The pressure is sought at which GaAs (zinc blende) has a mean nearest-neighbour distance of 2.4518 Å, with a tolerance of 0.0020 Å. Calculations with PBE in VASP 6.6.1 decide the question. Runs can be performed at 0, 1, 2 and 3 GPa, and at no other setting.

The search begins at 0 GPa, where the value obtained is 2.4893 Å.
Present result: too high. Relevant relation: pressure usually brings the atoms closer together. Next setting: 2 GPa. Result at 2 GPa: 2.4641 Å.
The linear estimate based on the last two runs is 3.0 GPa. At 3 GPa, the nearest setting available, the result is 2.4528 Å.
The tolerance is met, and no further runs are needed. The search took three runs.